# A target effective hole mass among crystals of two elements

Among 13 crystals of two elements, find one with an effective hole mass of 1.0 mₑ to within 0.1 mₑ. Each candidate needs its own r2SCAN calculation in VASP 6.6.1. Each candidate's band gap is already known from earlier work. Here they are.

```
candidate	structure	band gap (eV)
AuCl	I4_1/amd	2.149
Si5Sn	I-4m2	0.462
SeO3	R-3c	1.171
GeO2	P4_12_12	4.135
SiGe2	I-4m2	0.713
GeSe2	P6_222	0.426
CaTe2	Pa-3	2.050
CuI	zinc blende	1.679
Ru2Ge3	P-4c2	0.460
BN	wurtzite	5.722
AgBr	zinc blende	1.490
Ta3N5	Imm2	1.713
Sb2O5	P2_1/c	0.960
```

In crystals of two elements, band gap and effective hole mass mostly move together. Those with a larger band gap tend to have a larger effective hole mass. We choose with this in mind. Si5Sn comes first. Its effective hole mass is 0.2 mₑ. The result is below the target. We move to CaTe2, with a larger band gap of 2.050 eV. Its result is 1.0 mₑ. The search ends here. This crystal is the one.